Finding the pressure that gives AlGaBN3 (P3m1) a wanted minimum direct gap

We want the minimum direct gap of AlGaBN3 (P3m1) to come to 3.266 eV, within 0.009 eV, by changing the pressure. Calculations with PBEsol in CP2K show when it does. The structures used here come from an earlier relaxation with PBE, a different method. The choice is limited to 0, 1.5, 3, 4.5 and 6 GPa, the only settings at which runs can be made.

A first run at 0 GPa gives 3.092 eV.

The first result, taken at an end of the range, was too low. That leaves settings on one side only, so we go on with 1.5 GPa, which yields 3.138 eV.

A linear estimate from the last two runs points to about 5.7 GPa, so we run at 6 GPa, the closest setting, and get 3.265 eV.

This is within the tolerance, so the search stops here.